Finding the biaxial strain in the (001) plane that gives KPH2SO3 (Cm) a chosen band gap

At which biaxial strain in the (001) plane does the band gap of KPH2SO3 (Cm) reach 5.93 eV, within 0.01 eV? Calculations with HSE06@PBE in GPAW answer this. Before these calculations were made, the structures were relaxed with PBEsol, a different method. Calculations are available only at the following settings: 0, +1, +2 and +3 %.

Starting at 0 %, we find 6.00 eV. A value that is too high at the very edge of the range leaves only one side to search. Of the settings on that side, +2 % comes next. It gives 5.86 eV.

A straight line through the last two runs reaches the target at about +1.0 %. The nearest setting available is +1 %, which gives 5.93 eV. That is within the tolerance, and the search stops here.

The table below lists every run described above, in the order in which it was made.

| strain (%) | band gap (eV) |
|---|---|
| 0 | 6.00 |
| 2 | 5.86 |
| 1 | 5.93 |